Adjusting share of Rb replaced by Cs to reach a target Debye temperature in RbI (rock salt)

This section reports on a search for the share of Rb replaced by Cs at which RbI (rock salt) attains a Debye temperature of 93.74 K, with a tolerance of 0.80 K. All runs use PBEsol in VASP. Calculations can be carried out only at the following settings: 0, 25, 50, 75 and 100 %.

The initial run was made at 75 % and produced 97.34 K. The result lies above the target. Since one run alone does not indicate the direction of change, a further calculation was performed at 50 %. It gave 100.26 K. The last step went in the wrong direction, so the next run was made on the other side, at 100 %. It gave 93.82 K. This value agrees with the target of 93.74 K within the tolerance, and the search ends here.